# Adjusting the pressure to obtain a chosen lattice parameter b for Mn3Ni7PdPt (Pmmm)

At which pressure does the lattice parameter b of Mn3Ni7PdPt (Pmmm) come to 3.630 Å, within 0.002 Å? This is determined here by calculations with PBEsol, carried out in Quantum ESPRESSO. Runs can be performed at 0, 1.5, 3 and 6 GPa, and at no settings in between.

The search begins at 0 GPa, with a result of 3.662 Å. At this point the result is too high. It is known that pressure usually shortens the lattice parameters. This points the search toward 1.5 GPa, where the value is 3.654 Å. According to a straight line through the previous two runs, the target lies at about 6.0 GPa. At 6 GPa, the setting closest to this, the calculation gives 3.630 Å. The result lies within the tolerance, and the search is complete after three runs.